Picking one of the antimony-doped crystals that contain sulfur by its change in volume per atom

Which of 12 antimony-doped crystals that contain sulfur has a change in volume per atom of −0.400 %, within 0.100 %? To find out, I calculated the change in volume per atom for one candidate at a time. I used PBE+D3(BJ) in VASP 6.6.1.

The next table shows one value per candidate. It is the distance to the site's neighbours, taken from earlier calculations.

| candidate | crystal structure | defect | mean distance to neighbours (Å) |
|---|---|---|---|
| ZrHfSe2S2 | Pm | Sb-doped, cell of 24 atoms | 2.914 |
| WSeS | P-6m2 | Sb-doped, cell of 36 atoms | 2.709 |
| WMo3TeS7 | P3m1 | Sb-doped, cell of 36 atoms | 2.821 |
| WMo3Se2S6 | P3m1 | Sb-doped, cell of 36 atoms | 2.808 |
| Hf4Se7S | Cm | Sb-doped, cell of 24 atoms | 2.930 |
| ZrSeS | P3m1 | Sb-doped, cell of 27 atoms | 2.961 |
| NbW2MoS8 | P-6m2 | Sb-doped, cell of 36 atoms | 2.601 |
| ReMoTe2S2 | P3m1 | Sb-doped, cell of 24 atoms | 2.801 |
| W3MoS8 | Pmm2 | Sb-doped, cell of 24 atoms | 2.774 |
| NbWS4 | R3m | Sb-doped, cell of 24 atoms | 2.591 |
| NbMo3S8 | Pmm2 | Sb-doped, cell of 24 atoms | 2.832 |
| WMo3Se5S3 | P3m1 | Sb-doped, cell of 36 atoms | 2.726 |

The choice of candidate follows earlier results. For antimony-doped crystals that contain sulfur, the change in volume per atom mostly falls as the distance to the site's neighbours rises. The first candidate is Sb-doped WMo3Se5S3. Its change in volume per atom comes out as 0.977 %. This result is too high. So the next candidate should have a larger distance to the site's neighbours. I chose Sb-doped NbMo3S8, with a distance to the site's neighbours of 2.832 Å. It gives 2.477 %. For Sb-doped NbMo3S8, the value went further from the target. This does not fit the rule of thumb. The distance to the site's neighbours alone does not decide the result. I continued the search. Since the value is too high, the search moves to a larger distance to the site's neighbours. The next candidate is Sb-doped Hf4Se7S, with 2.930 Å. It gives 0.092 %. From the last two results, a straight line points to a distance to the site's neighbours near 2.950 Å. Among those left, Sb-doped ZrSeS has the closest value, 2.961 Å. The calculation gives −0.419 %. This crystal meets the target. No further candidates need to be checked.